Finding a crystal with a given density among crystals that contain manganese

The aim is to find a crystal among 17 crystals that contain manganese whose density is 7.2 g/cm³, accurate to 0.3 g/cm³. Candidates are run one at a time with PBE in Quantum ESPRESSO. The mean atomic mass of all candidates is already available, as shown in the following table.

| candidate | structure | mean atomic mass (u) |
|---|---|---|
| LiMnAsO4 | I-4 | 29 |
| MnAl4 | Im-3m | 33 |
| HfMnFe4O8 | F-43m | 42 |
| MnFe2Co2Ni | P4/mmm | 57 |
| NaLiMn2S4 | Pm | 34 |
| MnFeP2O6 | Cm | 27 |
| Mn2Al2GaGe | P4mm | 51 |
| MnCrTe2 | Imm2 | 91 |
| Li2MnFeAs2O8 | Pmc2_1 | 29 |
| Mn2FeNi9 | P4/mmm | 58 |
| MnNiAs | half-Heusler | 63 |
| Mn2TeSe | P3m1 | 79 |
| MnNi4Ag3 | I4/mmm | 77 |
| YMn2Ge2C | P4/mmm | 59 |
| MnFeNiPt | P4mm | 91 |
| MnFePt2 | I-4m2 | 125 |
| YMnSe3 | P6_3/mmc | 76 |

Among crystals that contain manganese, a higher mean atomic mass has mostly gone with a higher density in earlier results. We use this to choose the next candidate. The first candidate is HfMnFe4O8, and its density comes out as 6.0 g/cm³. Since the value is too low, a crystal with a higher mean atomic mass comes next. That is Mn2Al2GaGe, at 51 u, and it yields 5.7 g/cm³. Against the rule of thumb, Mn2Al2GaGe ends up further from the target. The mean atomic mass is therefore only part of the picture, and the search continues. Since the value is too low, a crystal with a higher mean atomic mass comes next. That is MnNiAs, at 63 u, and it yields 7.0 g/cm³. That makes this the crystal we were after, and the search is complete.